To find the biaxial strain in the (001) plane at which CuF2 (P4_2/mnm) had a density of states near the Fermi level of 0.402 states/eV per atom, within 0.007 states/eV per atom, a series of PBEsol calculations was run in VASP. The calculations were restricted to the settings -2.4, -1.2, 0, +1.2 and +2.4 %, and no other values were accessible.

The search began at −1.2 %, which gave 0.445 states/eV per atom. Too high a value had been obtained, and with only one run the direction was unclear. At 0 %, the second run gave 0.418 states/eV per atom. A straight line through the last two runs reached the target at about +0.7 %. The nearest available setting was +1.2 %, which gave 0.385 states/eV per atom. The target of 0.402 states/eV per atom lay between the results for 0 % and +1.2 %, which were neighbouring settings, but neither result was within the tolerance. The closer of the two was 0 %, with 0.418 states/eV per atom. A straight line between the two results reached the target at about +0.6 %.

The complete sequence of runs is summarised in the table that follows.

| strain (%) | DOS within 0.2 eV of the Fermi level (states/eV per atom) |
|---|---|
| −1.2 | 0.445 |
| 0 | 0.418 |
| 1.2 | 0.385 |